# Finding the thickness of a film with (11-20) faces that gives TiMoN2 (P-6m2) a chosen surface energy

Goal of this search: a surface energy of 2.750 J/m² for TiMoN2 (P-6m2), with a tolerance of 0.005 J/m². The setting varied is thickness of a film with (11-20) faces. Calculations use PBE in SIESTA. The choice of settings is fixed. Calculations can be done at 4.3, 5.7, 7.2 and 8.6 Å, and at no other values.

The first run, at 4.3 Å, gives 2.793 J/m².

At the end of the range, the first run gave a value that is too high. That leaves settings on one side only. Next is 5.7 Å, which gives 2.747 J/m². This is within the tolerance. The search ends.